The question is which of 10 films with (001) faces that contain nitrogen reaches an ionisation energy of 4.89 eV, to within 0.06 eV. Each candidate is calculated in turn using PBEsol in Quantum ESPRESSO 7.5.

The band gap of each candidate is known from earlier calculations and is listed in the table below.

| candidate | crystal structure | film | band gap (eV) |
|---|---|---|---|
| Li4HN(001) | – | 10 Å, Li at the surface | 1.025 |
| Li3AgHN(001) | – | 10 Å, Ag at the surface | 1.134 |
| AlN(001) | rock salt | 10.1 Å | 3.422 |
| ScN(001) | rock salt | 4.5 Å | 0.400 |
| Sr10Br2N5F3(001) | – | 13 Å, Br at the surface | 1.107 |
| Sc2InN3(001) | Immm | 9.6 Å | 0.703 |
| GaAlN2(001) | – | 8 Å, Al at the surface | 2.230 |
| SiGeN2O(001) | P2_1 | 14.4 Å | 2.770 |
| Sc2GaN3(001) | I4/mmm | 13.2 Å | 0.196 |
| Li3CuHN(001) | – | 10 Å, Cu at the surface | 0.588 |

The choice was guided by earlier results for films with (001) faces that contain nitrogen, among which those with a larger band gap mostly also have a higher ionisation energy.

We start with Sr10Br2N5F3(001), which gives an ionisation energy of 3.82 eV. The result is below the target, so we choose a crystal with a larger band gap, namely GaAlN2(001) (2.230 eV). It gives 4.95 eV. This crystal meets the target within the tolerance, which ended the search after two runs.